The aim is the pressure giving Li2O (antifluorite) a band gap of 4.900 eV, within 0.007 eV, found by PBEsol calculations in ABINIT. Results are available solely for 0, 2, 4 and 8 GPa.

Run one, at 8 GPa, gives 5.002 eV. Since the result at the extreme setting was already too high, the search continues on the one remaining side with 4 GPa, which gives 4.936 eV. A linear estimate places the target at about 1.8 GPa. The run at the nearest setting, 2 GPa, yields 4.896 eV. This meets the target within the tolerance and concludes the search.

The runs described above are listed below in the order performed.

| pressure (GPa) | band gap (eV) |
|---|---|
| 8 | 5.002 |
| 4 | 4.936 |
| 2 | 4.896 |